### Finding the strain along [110] under uniaxial stress that gives Fe6AuPt (P4/mmm) the wanted density

We want to find the strain along [110] under uniaxial stress at which Fe6AuPt (P4/mmm) has a density of 11.921 g/cm³, within 0.004 g/cm³. The runs are done with PBEsol in the unnamed code. Keep in mind that calculations are available only at -0.75, 0, +0.75 and +1.5 %, so the answer has to be one of these settings.

At -0.75 %, the first calculation yields 12.000 g/cm³. So far the result is too high. Recall that stretching a crystal usually lowers its density. Following that, we try +0.75 % next and obtain 11.944 g/cm³. A linear estimate from the last two points puts the target near +1.37 %. We take the closest setting, +1.5 %, and obtain 11.919 g/cm³. This meets the target of 11.921 g/cm³ within the tolerance, so no further runs are needed.